Among 17 crystals of 5 elements, the workflow seeks one with a transverse speed of sound within 0.09 km/s of 3.16 km/s, calculating the transverse speed of sound with PBEsol in VASP for one candidate at a time. The table lists the volume per atom for each candidate, taken from earlier calculations.

```
candidate             volume per atom (Å³)
Ba2SrAl3Si3H3 (R3)                   19.70
Ag2HgSiTe3S (Cm)                     28.14
Be2SiSnSbAs3 (P1)                    21.67
Mg2ZnHgTe3S (Pmm2)                   29.31
ZnCd3Te2SeS (Pm)                     28.61
BaSrHfTiO6 (Pmmm)                    13.13
BaSrZnTeO6 (F-43m)                   13.04
ZrSi3GeSnN8 (R3m)                    10.27
Al3GaSb2AsP (Pm)                     25.09
ZnBeGaCuS4 (I-4)                     17.37
YAl2Ga2InN6 (P1)                     12.49
Mg3Zn2CdSe3S3 (P31m)                 23.40
CaMg2ZnCd2Se6 (Cm)                   27.48
AlGaIn2SeS3 (Pm)                     21.95
BaSrHfTiO6 (I-4)                     13.08
Be2SiSnSb3As (P1)                    24.45
Y2Ti4AgAuO12 (Pm)                    11.52
```

In earlier results on crystals of 5 elements, volumes per atom and transverse speeds of sound mostly move in opposite directions, a larger volume per atom going with a lower transverse speed of sound. The search relies on this.

The search starts with YAl2Ga2InN6, whose transverse speed of sound comes out as 3.80 km/s.

To lower the result, ZnBeGaCuS4 is tried, with a larger volume per atom of 17.37 Å³. It gives 3.25 km/s.

This is the crystal being looked for. The search ends after two runs.